The question is this. At which share of Al replaced by In does the formation energy of Al4GaSb5 (Imm2) reach -0.2359 eV/atom, within 0.0006 eV/atom? Calculations with r2SCAN in VASP 6.6.1 will answer it. Runs are possible at 0, 25, 50, 75 and 100 %, and at no other setting.

A first calculation at 25 % yields -0.2423 eV/atom. This is too low. One run does not show which way to go. A second run is therefore made at 0 %. It gives -0.2497 eV/atom. Drawing a straight line through the last two points, we expect the target near 47 %. The run at 50 %, the nearest setting, gives -0.2388 eV/atom. The last two runs define a straight line. It meets the target at roughly 63 %. The closest setting available is 75 %, with a result of -0.2357 eV/atom. With -0.2357 eV/atom at 75 %, the target is met. The search is finished after four runs.